This search looks for the strain along [010] under uniaxial stress at which the minimum direct gap of LaLuY2O6 (Pm) equals 3.84 eV, to within 0.01 eV. All runs are done with WC in SIESTA. The structures come from an earlier relaxation with r2SCAN. Runs can only be done at -3, -2, -1 and 0 %.

At 0 %, the first value is 3.91 eV. The result of the first run, taken at an end of the available settings, is too high. This leaves the settings on one side only. With -2 %, the calculation gives 3.77 eV. A linear estimate from the last two runs points to about -1.0 %. The closest setting on offer is -1 %. It gives 3.84 eV. This is within the tolerance, and the search ends after three runs.